Search among crystals of four elements for a target shear modulus

Which of 12 crystals of four elements has a shear modulus of 25 GPa, within 4 GPa? To answer this, PET-OMat-S calculations in UPET 0.3.1 were run for one candidate at a time.

The table below records the volume per atom of each candidate, taken from earlier calculations.

```
candidate              volume per atom (Å³)
Zr2Hf2VN5 (R-3m)                       11.4
TiCo2NiSi2 (P2_1/c)                    12.2
ZrTiSn2S8 (C2/m)                       23.4
ScInC3N6 (Cm)                          12.0
MgCdTeSe (I2_12_12_1)                  31.7
ZrTi2TaSi8 (C222)                      15.0
AlIn5P2N4 (Cm)                         18.0
IrMoSiGe (Pmm2)                        14.3
SrCaZn4P4 (C2/m)                       20.2
BaMgCd4Sb4 (P2/m)                      30.6
Ga2In3As2N3 (Imm2)                     18.6
Ti3Mo3SiGe2 (P-62m)                    15.6
```

Among crystals of four elements, a larger volume per atom had mostly gone with a lower shear modulus in earlier results. The search used this as a guide, within crystals of four elements only. First, Ga2In3As2N3 was calculated. Its shear modulus came out as 31 GPa. Since the value exceeded the target, SrCaZn4P4 was chosen for its larger volume per atom of 20.2 Å³. Its result was 41 GPa. The result for SrCaZn4P4 moved away from the target, against the rule of thumb, so the volume per atom was not all that counted. The search continued. Since the value exceeded the target, ZrTiSn2S8 was chosen for its larger volume per atom of 23.4 Å³. Its result was 24 GPa. With this result inside the tolerance, the crystal was identified and no further candidates were examined. The search used three runs.